## Search over strain along [001] under uniaxial stress for a target density of NbW (Amm2)

Calculations with MACE-MPA-0 in MACE 0.3.16 are used to find the strain along [001] under uniaxial stress at which the density of NbW (Amm2) comes to 13.508 g/cm³, within 0.005 g/cm³. The choice of setting is confined to -1.6, -0.8, 0, +0.8 and +1.6 %, as runs cannot be performed anywhere else.

A first run was made at 0 %, giving 13.484 g/cm³. With the value so far being too low, the search is moved towards −1.6 %, because stretching a crystal usually lowers its density. This run gives 13.532 g/cm³.

Drawing a straight line through the last two results gives about −0.80 % for the target. At −0.8 %, the nearest setting available, 13.509 g/cm³ was found. The tolerance is met, so the search is ended here.

For reference, the runs are tabulated below in the sequence in which they were performed.

| strain (%) | density (g/cm³) |
|---|---|
| 0 | 13.484 |
| −1.6 | 13.532 |
| −0.8 | 13.509 |